Search for a specified transverse speed of sound among crystals of 5 elements

The objective is to find, among 13 crystals of 5 elements, a crystal whose transverse speed of sound is 2.244 km/s within 0.100 km/s. Each candidate is calculated separately with MACE-MPA-0+D3(BJ) in MACE 0.3.16.

For all candidates, the mean atomic mass is available in advance, as given in the following table.

| candidate | structure | mean atomic mass (u) |
|---|---|---|
| AlIn2Si3C3N3 | P31m | 34.9 |
| Sc2AlGaIn2N6 | Pm | 41.7 |
| BaSrZrPdO6 | F-43m | 51.9 |
| Hf4As2BrClO4 | P1 | 86.9 |
| Al2InSi3C3N3 | P31m | 27.6 |
| HfSiGeSnO8 | Pm | 43.8 |
| ZnAg2SiSO3 | Pc | 48.7 |
| MgZn2GaInO6 | Pm | 39.6 |
| Mg2Cd6Te3Se4S | Cm | 90.9 |
| AlGaIn2Sb3As | Pmm2 | 95.8 |
| YScSiGeO7 | P1 | 31.5 |
| Mg2ZrHfTi2O10 | Cm | 35.9 |
| MgSc4HfIn2O12 | C2 | 40.2 |

The selection relies on a trend seen in earlier results for crystals of 5 elements: those with a higher mean atomic mass mostly have a lower transverse speed of sound.

Starting with Sc2AlGaIn2N6, the calculation yields a transverse speed of sound of 4.243 km/s. With the result too high, a candidate with a higher mean atomic mass is selected, namely Hf4As2BrClO4 at 86.9 u. It yields 2.190 km/s. The crystal sought has thus been found after two runs.